We want to know at which strain along [001] under uniaxial stress the mean nearest-neighbour distance of Ba3SrO4 (Pm-3m) comes to 2.7101 Å, allowing 0.0009 Å either way. Rigid-ion Morse calculations in LAMMPS will tell us. In this exercise, calculations are limited to 0, +1.5, +3 and +4.5 %.

The calculation at +1.5 % comes out at 2.7075 Å. The value lies below the target, and one run alone does not show the direction. So we also calculate at +3 % and get 2.7031 Å. The linear estimate from the last two runs is about +0.6 %. Of the available settings, 0 % is nearest. It gives 2.7121 Å. No setting reaches the target. The neighbouring settings 0 % and +1.5 % give results on either side of 2.7101 Å, but neither is within the tolerance. The closest is 0 %, with 2.7121 Å. A straight line between the two results reaches 2.7101 Å at about +0.7 %.